## Picking one of the crystals of space group Pnma by its longitudinal speed of sound

The target was a longitudinal speed of sound of 5.49 km/s, within 0.20 km/s, and the candidates were 9 crystals of space group Pnma. I calculated them one at a time with MACE-MPA-0 in MACE 0.3.16. Values of mean nearest-neighbour distance for all candidates were available from earlier calculations, as follows:

| candidate | mean nearest-neighbour distance (Å) |
|---|---|
| Y2O3 | 2.2900 |
| ZrGeO3 | 2.0820 |
| MgRuO3 | 2.0062 |
| CuPSe | 2.2454 |
| BaH2 | 2.6591 |
| CsBaBr3 | 3.3413 |
| SrGaBO4 | 1.6834 |
| TlAgTe | 3.0392 |
| ZnTeO4 | 1.8804 |

I relied on a trend seen in earlier results for crystals of space group Pnma: a larger mean nearest-neighbour distance mostly came with a lower longitudinal speed of sound. My first pick was CsBaBr3, with a result of 2.24 km/s. The result was below the target, so the next candidate needed a smaller mean nearest-neighbour distance. I chose Y2O3 (2.2900 Å), which gave 6.18 km/s. A straight line through the last two results put the target at a mean nearest-neighbour distance of about 2.4741 Å. Of the crystals left, BaH2 came nearest (2.6591 Å), and it gave 3.72 km/s. After three runs, I stopped the search with nothing found. The target was 5.49 km/s. The results and the search rule put the wanted mean nearest-neighbour distance between 2.2900 Å and 2.6591 Å, and no candidate left untried had a mean nearest-neighbour distance there. The nearest we got was Y2O3, with 6.18 km/s.